At which share of Al replaced by Ga does Al2O3 (R-3c) reach a lattice parameter c of 13.623 Å, within 0.020 Å? I worked this out with SevenNet-0 calculations in SevenNet 0.13.0. Runs are possible at 0, 25, 50, 75 and 100 % and at no setting in between.

At 75 %, the first result was 13.511 Å.

Since the value was too low and a single run gives no direction, I tried 100 % next and got 13.622 Å.

This lands close enough to the target of 13.623 Å, and the search ended after two runs.